An effective hole mass of 1.117 mₑ, with a tolerance of 0.040 mₑ, is to be found among 11 crystals that contain aluminium. Each candidate is calculated separately with LDA in SIESTA. Geometries were taken from a previous relaxation with r2SCAN.

For each candidate, minimum direct gap is already known from earlier calculations and is listed here:

| candidate | structure | minimum direct gap (eV) |
|---|---|---|
| ScZn4AlO7 | P6_3/mmc | 2.062 |
| ScAlO3 | P6_3/mmc | 4.441 |
| ScAl2In3N6 | C2 | 2.039 |
| Al2Ga2SiO8 | Cm | 3.357 |
| GaAlN2 | Cm | 3.102 |
| Ba2TaAlO6 | Fm-3m | 3.461 |
| AlGaIn2P4 | P-4m2 | 1.229 |
| AlInP2 | R3m | 1.415 |
| Al4SbAs2P | R3m | 0.696 |
| Al4CdAs4Se | R3m | 1.458 |
| Al2In6AsP7 | P3m1 | 0.895 |

For crystals that contain aluminium, earlier results show that a larger minimum direct gap mostly goes with a larger effective hole mass. This was used to guide the choice.

1. Starting with Al4CdAs4Se, a value of 0.246 mₑ is found.
2. As the result is below the target, ScAl2In3N6 was chosen next for its larger minimum direct gap (2.039 eV). This gives 0.589 mₑ.
3. A linear estimate from the last two results places the target near a minimum direct gap of 2.933 eV. The closest remaining candidate is GaAlN2, at 3.102 eV, which gives 0.585 mₑ.
4. The result for GaAlN2 moved away from the target, against the rule of thumb, so minimum direct gap is evidently not all that matters. The search is continued. To bring the result up, Ba2TaAlO6 was tried, having a larger minimum direct gap of 3.461 eV. It gives 1.141 mₑ.

The search therefore stops here, since this is the crystal that was sought.